The aim is to find, among 12 crystals that contain carbon, one with a transverse speed of sound of 2.76 km/s, to within 0.09 km/s. Candidates are calculated one after another with MACE-MPA-0, using MACE. Here are the volumes per atom of all candidates, taken from earlier calculations.

```
candidate,structure,volume per atom (Å³)
Si4Ge3Sn2C,Cm,21.281
Hf4TiC5,Immm,12.190
Hf3VCN3,Amm2,11.198
Y3C2I,P-3m1,21.452
HfTaWC3,Imm2,11.290
SnC,wurtzite,16.306
In2CO,P4/mmm,13.695
Mn6ZnHgCN,P4mm,12.123
Ta3AlC4,C2/m,10.937
TiCrAlC,P-6m2,12.454
GeSe4C,Cc,28.637
SiC3O8,C2,9.141
```

In previous results for crystals that contain carbon, the transverse speed of sound is mostly lower when the volume per atom is larger. That trend guides which candidate to try.

Candidate 1 is Si4Ge3Sn2C. The calculation gives 2.52 km/s. Below the target. Next is SnC, with a volume per atom of 16.306 Å³, which is smaller. The calculation gives 2.72 km/s. That matches the target 2.76 km/s within the tolerance, and the search ends after two runs.